Goal: the strain along [001] under uniaxial stress at which Si7Sn (P2_1/m) has a mean nearest-neighbour distance of 2.3745 Å, within 0.0009 Å. Calculations with LDA in VASP. Only -1.6, -0.8, 0, +0.8 and +1.6 % are available as settings.

The first setting, 0 %, gives 2.3678 Å. The result so far is too low, and stretching a crystal usually moves its atoms apart. +0.8 % is therefore next and gives 2.3713 Å. By a linear estimate the target lies at about +1.53 %. Next run at +1.6 %, the nearest setting: 2.3744 Å. This is within tolerance, and the search ends after three runs.